**Finding the pressure at which GeO2 (Pa-3) reached a chosen minimum optical phonon frequency**

The question was at which pressure GeO2 (Pa-3) would have a minimum optical phonon frequency of 162.8 cm⁻¹, to within 3.0 cm⁻¹. Calculations with CHGNet 0.3.0+D3(BJ) in the chgnet package were used to answer it. For this question, the available settings were 0, 3, 6 and 12 GPa, and each run used one of these values.

The first run, at 0 GPa, gave 170.8 cm⁻¹. With the first result too high at the outermost setting, only one direction was left to search. I then ran 6 GPa, and it gave 140.7 cm⁻¹. The last two runs, joined by a straight line, pointed to about 1.6 GPa. Since the nearest available setting was 3 GPa, the run was made there. It gave 161.1 cm⁻¹. The result was within the tolerance, and the search ended here after three runs.